### Searching crystals that contain scandium for a target mean nearest-neighbour distance

One candidate at a time, calculations with AM05 in SIESTA 5.4.2 determine the mean nearest-neighbour distance until one of 12 crystals that contain scandium gives 2.05 Å within 0.03 Å. The following table lists the mean atomic mass of each candidate, which is already known.

```json
[
  {"candidate": "Sc3Au2Pt", "structure": "P-3m1", "mean atomic mass (u)": 121},
  {"candidate": "ScCu", "structure": "CsCl type", "mean atomic mass (u)": 54},
  {"candidate": "YScAl2O6", "structure": "R32", "mean atomic mass (u)": 28},
  {"candidate": "CuScO2", "structure": "R-3m", "mean atomic mass (u)": 35},
  {"candidate": "Y3ScO6", "structure": "R3", "mean atomic mass (u)": 41},
  {"candidate": "Sc2GaInO6", "structure": "R-3", "mean atomic mass (u)": 37},
  {"candidate": "Sc2GaInS6", "structure": "P-3m1", "mean atomic mass (u)": 47},
  {"candidate": "ScInN2", "structure": "P-4m2", "mean atomic mass (u)": 47},
  {"candidate": "ScInN2", "structure": "R-3m", "mean atomic mass (u)": 47},
  {"candidate": "ScAuO2", "structure": "P6_3/mmc", "mean atomic mass (u)": 68},
  {"candidate": "Sc3Ga2InN6", "structure": "Cm", "mean atomic mass (u)": 39},
  {"candidate": "ScAu2BiO4", "structure": "P-3m1", "mean atomic mass (u)": 89}
]
```

In earlier results for crystals that contain scandium, the mean nearest-neighbour distance is mostly larger when the mean atomic mass is higher. The candidates are chosen with this in mind.

The search starts with Sc3Ga2InN6, whose mean nearest-neighbour distance comes out at 2.18 Å. Too high. A candidate with a lower mean atomic mass follows, namely YScAl2O6 at 28 u, and yields 1.93 Å. By a linear estimate, the target corresponds to a mean atomic mass of about 33 u. Of the candidates left, CuScO2 with 35 u comes closest and returns 1.90 Å. Contrary to the rule of thumb, the value for CuScO2 lies further from the target, so other factors besides the mean atomic mass play a part. Since the value lies below the target, the search picks Sc2GaInO6, whose mean atomic mass of 37 u is higher. It gives 2.05 Å. This matches the target of 2.05 Å, and the search ends after four runs.